## Al2SeS (single layer): choosing the biaxial strain in its plane to reach a given film height

Calculations with UPET at the PET-OMat-S level were used to find the biaxial strain in its plane for which the film height of Al2SeS (single layer) lies within 0.01 Å of 4.80 Å. I could run the calculations only at the following settings: 0, +1, +2 and +3 %.

The starting point was +3 %, where the value came out as 4.69 Å. Since the first result, taken at the outermost setting, was too low, only one direction was left to explore. The next run used +1 % and returned 4.77 Å.

A straight line through the last two runs reaches the target at about +0.2 %. The nearest available setting is 0 %, and it gave 4.80 Å. This is within the tolerance, so the search ended there after three runs.

The complete sequence of runs is given below.

```
strain (%)  height (Å)
3                 4.69
1                 4.77
0                 4.80
```